We sought the pressure at which the change in volume per atom of ZnO (wurtzite) reaches −3.7 %, within 0.2 %, using PET-MAD-S 1.6 calculations in UPET. Within this study, runs can be made at 2, 4, 6 and 8 GPa and at no other setting.

The first run, at 2 GPa, gives −1.3 %. 4 GPa was tried next, because the first run, made at the end of the range of settings, gave a value that was too high and left candidates on one side only. It gave −2.5 %. The linear estimate from the last two runs is about 6.0 GPa. Choosing the nearest setting, 6 GPa, gives −3.7 %. This lies within the tolerance, and the search for −3.7 % ended after three runs.